At what pressure does the band gap of BaMnSbF (P4/nmm) come to 1.06 eV, within 0.01 eV? To answer this, we carried out r2SCAN calculations with VASP. Runs could be performed only at 0, 2, 4 and 8 GPa.

At 0 GPa, the first calculation yields 1.09 eV.

Because the first run was made at an extreme setting and its value came out too high, the search can move in one direction only. With 2 GPa, the result is 1.06 eV. That result lies within the tolerance, so the search stops after two runs.